### Selection of a candidate from crystals of two elements on the basis of Young's modulus

Which of 9 crystals of two elements has a Young's modulus of 164 GPa within 7 GPa? To answer this, candidates were calculated one after another using MACE-MPA-0 as implemented in MACE. For reference, the values of mean nearest-neighbour distance obtained in earlier calculations are summarised below for all candidates.

| candidate | mean nearest-neighbour distance (Å) |
|---|---|
| Fe4B3 (C2/c) | 1.962 |
| BaAl2 (cubic Laves) | 3.189 |
| CuIr2 (I4/mcm) | 2.421 |
| Fe3Pt5 (Pm) | 2.640 |
| ZrO2 (Pbca) | 2.080 |
| NiBi2 (P31m) | 2.675 |
| ScC (rock salt) | 2.342 |
| Co4Pd (Immm) | 2.436 |
| Si3Ge (R-3m) | 2.381 |

Among crystals of two elements, a larger mean nearest-neighbour distance has in earlier results mostly gone with a lower Young's modulus. The selection of candidates was guided accordingly.

We began with BaAl2, obtaining a Young's modulus of 70 GPa.

This is too low, so a crystal with a smaller mean nearest-neighbour distance was chosen next: NiBi2, with a mean nearest-neighbour distance of 2.675 Å. It gives 38 GPa.

That NiBi2 lies further from the target than expected shows that the mean nearest-neighbour distance is not all that matters. Being below the target, this result points to a smaller mean nearest-neighbour distance. ZrO2, with 2.080 Å, was therefore calculated next and gives 163 GPa.

This is the crystal sought, identified after three runs.